To find the pressure at which MgZnO2 (R3m) has a minimum direct gap of 2.33 eV (within 0.01 eV), I ran a series of rSCAN calculations with GPAW. Before these calculations, all structures had been relaxed with PBEsol. Keep in mind that the available settings are limited to 0, 2, 4 and 8 GPa.

Starting at 0 GPa, the calculation yields 2.21 eV. The first run used the setting at the very end of the range, and its result was too low, so the search continued with the settings on the only side left, beginning with 4 GPa. It gave 2.29 eV. Continuing in the same direction to 8 GPa, since the previous step did not go far enough, gives 2.35 eV. No available setting hits the target. The neighbouring settings 4 GPa and 8 GPa bracket 2.33 eV, yet both miss it by more than the tolerance, with 8 GPa coming closest at 2.35 eV. Interpolating linearly between them puts the target at roughly 6.7 GPa.